# Search among crystals that contain zirconium for a wanted minimum optical phonon frequency

The aim is to identify, among 10 crystals that contain zirconium, one with a minimum optical phonon frequency of 26.9 cm⁻¹ (within 3.0 cm⁻¹), calculating candidates one after another with SevenNet-l3i5+D3(BJ) in SevenNet 0.13.0. Listed below is the bulk modulus for each candidate, as known from earlier calculations.

| candidate | structure | bulk modulus (GPa) |
|---|---|---|
| ZrHfCl4F4 | P2 | 9.56 |
| ZrHf3O8 | P1 | 175.29 |
| BaSrZr2O6 | Pmm2 | 147.41 |
| ZrNb2Si3O12 | P1 | 36.88 |
| ZrSi5N8 | R-3m | 270.07 |
| ZrHf3N4Cl4 | Cm | 58.61 |
| Na3ZrF8 | Cmcm | 29.78 |
| Ba2ZrPbO6 | P4/mmm | 131.79 |
| ZrHf2Si3O12 | P1 | 38.02 |
| Zr2Se3S | Cm | 37.73 |

Since, for crystals that contain zirconium, a higher bulk modulus has mostly been found together with a higher minimum optical phonon frequency, this trend served as a guide for the choice. To begin, Ba2ZrPbO6 is taken, giving a minimum optical phonon frequency of 68.8 cm⁻¹. As the value is above the target, ZrHf2Si3O12 is chosen next for its lower bulk modulus of 38.02 GPa, and it gives 32.7 cm⁻¹. A linear estimate from the last two results places the target near a bulk modulus of 22.95 GPa, so Na3ZrF8, at 29.78 GPa the closest among those left, is calculated next. It yields 25.9 cm⁻¹. Because this result lies within the tolerance, this crystal is the one sought, identified after three runs.